# Finding a target band gap among crystals of space group Pmm2

The question was which of 8 crystals of space group Pmm2 had a band gap of 2.33 eV, within 0.09 eV. We calculated the band gap one candidate at a time, with PW91 in VASP. We started from earlier results. The table gives the formation energy for each candidate.

| candidate | formation energy (eV/atom) |
|---|---|
| ZrTiPb2O6 | −2.4867 |
| AlTlAsP | −0.1852 |
| AlGa3SbP3 | −0.3765 |
| AlInAsP | −0.4035 |
| AlGa3SbAs3 | −0.3263 |
| YAlAsP | −0.7183 |
| HfTiPb2O6 | −2.5268 |
| TiSnPb2O6 | −1.9186 |

Among crystals of space group Pmm2, a higher formation energy had mostly gone with a smaller band gap in earlier results. We used this to choose.

A first calculation on AlGa3SbP3 gave a band gap of 0.47 eV.

Below the target. A crystal with a lower formation energy was needed. We took ZrTiPb2O6 (−2.4867 eV/atom), which gave 2.33 eV.

With 2.33 eV, ZrTiPb2O6 was close enough to 2.33 eV. The search used two runs.